Among 13 crystals that contain silicon, we want one with a minimum direct gap of 1.25 eV, give or take 0.20 eV. The calculations use HSE06 in VASP and treat one candidate per run. The following table gives the volume per atom for each candidate, as obtained in earlier calculations.

```
candidate     structure  volume per atom (Å³)
CdCu2SiTe4        I-42m                28.281
AlSiCN             P3m1                10.332
CdAg2SiSe2S2         C2                24.066
Si2N2O           Cmc2_1                11.880
GaSiO3            P-31m                11.447
MgSiAs2           I-42d                23.324
Si7Ge              Pmm2                20.350
Mg2SiSnAs4          I-4                25.398
SiGe              P-3m1                21.310
GeSiC2             P3m1                11.043
ZnSiAs2           I-42d                21.588
Li2SiTe3           Imm2                29.264
SiO2           P4_12_12                15.173
```

Earlier results for crystals that contain silicon show that those with a larger volume per atom mostly have a smaller minimum direct gap. This guides which candidate to try next.

First up is SiO2, with a result of 7.42 eV. Too high, so we choose a larger volume per atom. The next candidate is Li2SiTe3 (29.264 Å³), which gives 0.92 eV. A straight line through the last two results puts the target at a volume per atom of about 28.549 Å³. Of the candidates left, CdCu2SiTe4 comes nearest (28.281 Å³), and it gives 1.31 eV. This is the crystal the search was looking for.